Setting the mean nearest-neighbour distance of Sb2TeSe2 (R3m) by biaxial strain in the (0001) plane

Sought here is the biaxial strain in the (0001) plane at which Sb2TeSe2 (R3m) attains a mean nearest-neighbour distance of 2.8956 Å, within 0.0030 Å, as calculated with PET-MAD-S 1.6+D3(BJ) in UPET 0.3.1. Runs are restricted to -1.5, 0, +1.5 and +3 %, and no intermediate settings can be computed.

The search begins at 0 %, which gives 2.9013 Å.

So far the value is too high. Since stretching a crystal usually moves its atoms apart, the next setting lies on the side that corrects this, and -1.5 % gives 2.8886 Å.

The search ends without a match. Between -1.5 % and 0 %, which are neighbours among the available settings, the target of 2.8956 Å is bracketed, yet both results miss the tolerance. The nearer one belongs to 0 % (2.9013 Å), and linear interpolation puts the target at about -0.7 %.